Problem: find the pressure for which the minimum direct gap of H3C4S2NO (P-1) is 1.187 eV, within 0.030 eV. Method: calculations with rSCAN, carried out in VASP. These calculations use structures that had already been relaxed with HSE06+D3. Only the settings 0, 2, 4 and 6 GPa are available for the runs, so the answer has to be one of these.

At 0 GPa, the first calculation gives 1.450 eV.

Next comes 4 GPa, which gives 0.993 eV. It is chosen because the first run, made at the extreme setting, gave a value that was too high, so only settings on the opposite side are left to try.

The linear estimate from the last two runs is about 2.3 GPa. The closest setting we can use is 2 GPa, and there the result is 1.199 eV.

That result is close enough to 1.187 eV, and the search stops after three runs.